The question was at which biaxial strain in the (0001) plane the band gap of AlInAsP (R3m) would reach 1.629 eV, within 0.020 eV, and we answered it with HSE06 calculations in VASP. The structures we used had already been relaxed with r2SCAN, a different method from the one used here. Only the settings 0, +1, +2 and +3 % are admissible for the calculations.

To begin with we ran at 0 %, and the result was 2.046 eV.
That first run, at the outermost setting, gave a value that was too high. Nothing lay past it, so we went the other way to +2 %, and the result was 1.803 eV.
Joining the last two results with a straight line pointed to about +3.4 % for the target. The run at +3 %, the nearest available setting, gave 1.627 eV.
That landed within the tolerance, which ended the search.